**A crystal with a chosen maximum zone-centre phonon frequency without LO shift among crystals of space group I4mm that contain oxygen**

We search 11 crystals of space group I4mm that contain oxygen for a maximum zone-centre phonon frequency without LO shift of 1017.8 cm⁻¹, within 3.0 cm⁻¹, calculating one candidate at a time with PET-OMAD-S in UPET 0.3.1. The table lists the mean nearest-neighbour distance of every candidate, taken from earlier calculations.

<table>
<tr><th>candidate</th><th>mean nearest-neighbour distance (Å)</th></tr>
<tr><td>ScBiTeO2</td><td>2.39</td></tr>
<tr><td>NbWO5</td><td>1.87</td></tr>
<tr><td>HfWO5</td><td>1.87</td></tr>
<tr><td>WMoO5</td><td>1.87</td></tr>
<tr><td>ZrWO5</td><td>1.87</td></tr>
<tr><td>VWO5</td><td>1.81</td></tr>
<tr><td>ReMo2TeO12</td><td>1.82</td></tr>
<tr><td>Mo2TeSO12</td><td>1.70</td></tr>
<tr><td>TiWO5</td><td>1.85</td></tr>
<tr><td>TaSbO5</td><td>1.90</td></tr>
<tr><td>CrMo2TeO12</td><td>1.77</td></tr>
</table>

Within crystals of space group I4mm that contain oxygen, earlier results link a larger mean nearest-neighbour distance to a lower maximum zone-centre phonon frequency without LO shift in most cases. This points the search to the next candidate. The first candidate is WMoO5, with a maximum zone-centre phonon frequency without LO shift of 933.9 cm⁻¹. To raise the result, we choose CrMo2TeO12, whose mean nearest-neighbour distance of 1.77 Å is smaller. The calculation gives 1016.5 cm⁻¹. With a value this close to the target of 1017.8 cm⁻¹, this crystal is the answer, found after two runs.